The task is to find the biaxial strain in the (001) plane at which TaNbCN (P4/mmm) has a strain normal to the plane of -0.83 %, within 0.09 %. The calculations are carried out with PBE in GPAW 26.7.0. The set of available settings is limited to -2.4, -1.2, +1.2 and +2.4 %.

The first calculation is made at -1.2 % and gives 0.48 %.

The current value is too high, and a crystal that is stretched in a plane usually gets thinner across it. This points towards +1.2 %, where the result is -0.40 %.

From a straight line through the two most recent points, the target lies near +2.4 %. At +2.4 %, the nearest available setting, the result is -0.77 %.

As this falls within the tolerance, we stop the search, having made three runs in total.